**Which of the crystals that contain calcium has the shear modulus we are after?**

This example shows how to search 11 crystals that contain calcium for a shear modulus of 96.62 GPa, to within 3.00 GPa, by calculating the shear modulus of one candidate at a time with LDA in the unnamed code. Here is the volume per atom of each candidate, as found in earlier calculations.

| candidate | structure | volume per atom (Å³) |
|---|---|---|
| SrCaSn2O6 | P4/mmm | 12.8 |
| CaZnO2 | P3m1 | 13.8 |
| CaSeS | Cc | 22.2 |
| CaSiF6 | Fm-3m | 14.5 |
| CaBiAsO6 | P312 | 12.6 |
| CaSn2PbO6 | P4/mmm | 12.9 |
| Ca2WMoO8 | I-4 | 12.2 |
| CaCoNiSn2 | I-4m2 | 18.9 |
| Ca2TiRuO6 | P4/mmm | 11.0 |
| CaHfNi2C2 | P-4m2 | 13.6 |
| CaTi2PbO6 | P4/mmm | 11.4 |

In earlier results for crystals that contain calcium, the volume per atom and the shear modulus mostly move in opposite directions, with a larger volume per atom going with a lower shear modulus. This tells us which candidate to pick.

First, CaCoNiSn2: the calculation gives 18.71 GPa.

We are below the target, so we go to Ca2TiRuO6, whose volume per atom is smaller at 11.0 Å³. This gives 94.81 GPa.

That is close enough to the target of 96.62 GPa, so the search ends with this crystal.